Finding the biaxial strain in the (0001) plane at which MgCr6Al2GaAs3 (P-6m2) reaches a chosen strain normal to the plane

Calculations with PBE in VASP are used to find out which biaxial strain in the (0001) plane brings the strain normal to the plane of MgCr6Al2GaAs3 (P-6m2) to 0.23 %, to within 0.04 %. No settings other than -1, -0.5, +0.5 and +1 % can be used in the calculations.

The search starts at +1 %, where the result is −0.41 %. Because a crystal that is stretched in a plane usually gets thinner across it, and the value at this point is too low, it makes sense to move to +0.5 %. This run gave −0.20 %. A linear estimate from the last two runs gives about −0.52 %. The next run is therefore made at −0.5 %, the nearest available setting, and gives 0.21 %. The result is within the tolerance, so the search is complete after three runs.